Calculations with PBE in the unnamed code are used to find the share of Ge replaced by Si at which the volume per atom of Ge3N4 (P6_3/m) equals 10.89 Å³ within 0.10 Å³. The choice is limited to 0, 33.3, 66.7, 83.3 and 100 %, since calculations are possible at these settings and at no others.

Starting at 0 %, the result is 12.73 Å³. The search began at the limit of the available settings, and the result there was too high. With only one direction left open, the next run took 66.7 % and returned 11.30 Å³.

The last two runs, joined by a straight line, point to about 86 %. At 83.3 %, the nearest available setting, the result is 10.96 Å³. Since the result is within the tolerance, the search ends.